Among 12 crystals that contain sulfur, I look for a minimum direct gap of 0.838 eV within 0.080 eV. Each candidate is calculated in turn with optB88-vdW in CP2K.

The formation energy of each candidate is known from earlier calculations and is listed in the table below.

```
candidate	structure	formation energy (eV/atom)
Ga2CdS4	spinel	-0.760
Al2Au2SeS3	C2	-0.739
Hf3SeS5	R3	-1.803
WSeS	R3m	-0.781
Sn5Te2SeS2	I4mm	-0.403
CsLuCdS3	Cmcm	-1.632
ZnSnSeS	P-6m2	-0.425
Mo2SeS3	P3m1	-0.994
Ge3PbSe2S2	Imm2	-0.416
Li2Al2SeS3	C2	-1.461
Al2Ag2SeS3	C2	-0.905
CsLuS2	R-3m	-2.100
```

Earlier results for crystals that contain sulfur show that those with a higher formation energy mostly have a smaller minimum direct gap. I use this trend to guide the choice of the next candidate.

CsLuCdS3 is calculated first and gives 2.553 eV.

The value lies above the target, so I select ZnSnSeS, with a higher formation energy of -0.425 eV/atom. I find 0.879 eV.

This crystal matches the target of 0.838 eV within the tolerance, so it is the one I was looking for. The search took two runs.